Among 11 crystals of three elements, I wanted one with a minimum direct gap of 2.8 eV, to within 0.2 eV. The minimum direct gap was calculated with LDA in GPAW for one candidate at a time. I used structures that had already been relaxed with PBEsol.

Known mean atomic mass of the candidates:

| candidate | structure | mean atomic mass (u) |
|---|---|---|
| Zn2TeSe | P2 | 84.3 |
| SrTiO3 | I4/mcm | 36.7 |
| Si3SnO8 | P3 | 27.6 |
| SrCd2P2 | P-3m1 | 74.9 |
| Si4SnC5 | P3m1 | 29.1 |
| GeSb2O6 | P-31m | 45.8 |
| ZnCO3 | R-3c | 25.1 |
| NaAg3S2 | Ibam | 68.5 |
| AlHO2 | Pmn2_1 | 15.0 |
| Os4Si3Ge | R3 | 114.7 |
| Na2SO4 | Cmcm | 20.3 |

I chose the next candidate using a trend from earlier results for crystals of three elements: where the mean atomic mass is higher, the minimum direct gap is mostly smaller.

1. The first candidate is Zn2TeSe, and its minimum direct gap comes out as 0.4 eV.
2. That is too low, so next is a crystal with a lower mean atomic mass: SrTiO3, with 36.7 u. It gives 1.9 eV.
3. To bring the value up I chose Na2SO4, with a lower mean atomic mass (20.3 u). It gives 5.1 eV.
4. Drawing a straight line through the last two results points to a mean atomic mass near 32.1 u. I ran Si4SnC5, with 29.1 u, and got 2.4 eV.
5. The linear estimate from the last two points gives a mean atomic mass of about 27.8 u. Of the remaining crystals, Si3SnO8 comes closest at 27.6 u, with 3.3 eV.

After five runs, the search ends without a match. Going by the results so far and the rule I used to pick candidates, the crystal I am after should have a mean atomic mass between 27.6 u and 29.1 u, but none of the untried candidates falls in that range. The closest I got was Si4SnC5, at 2.4 eV.